Finding the strain along [0001] under uniaxial stress at which Mg2ZnO3 (P-3m1) reaches a target maximum zone-centre phonon frequency without LO shift

In this protocol the strain along [0001] under uniaxial stress is varied until the maximum zone-centre phonon frequency without LO shift of Mg2ZnO3 (P-3m1), calculated with r2SCAN in the unnamed code, matches 638.92 cm⁻¹ within 0.50 cm⁻¹. The setup permits computations at -3.6, -2.4, -1.2 and 0 %, and no further settings are included in the series.

The first run, at 0 %, gives 634.89 cm⁻¹. With the first run placed at the outermost setting and its result below the target, every remaining candidate lies on one side. The next step is −2.4 %, and it gives 642.23 cm⁻¹.

A straight line through the last two runs reaches the target at about −1.3 %. The nearest available setting is −1.2 %, and there the calculation gives 638.72 cm⁻¹. That is close enough to the target, so the search stops at this point, having taken three runs.